**Finding the pressure at which Li2Te (antifluorite) reaches a target density**

At which pressure does the density of Li2Te (antifluorite) reach 3.420 g/cm³, within 0.010 g/cm³? We answer this with PBE calculations in SIESTA 5.4.2. The available settings are 0, 0.5, 1 and 1.5 GPa. Runs at any other setting are not possible.

We start at 0 GPa. The result is 3.300 g/cm³. The last run gives a value that is too low. The next setting follows from the fact that pressure raises the density. It is 0.5 GPa, and it gives 3.371 g/cm³. The linear estimate from the last two runs is about 0.85 GPa. The closest setting we can use is 1 GPa. There the result is 3.426 g/cm³. It is within the tolerance. So three runs were enough to reach the target.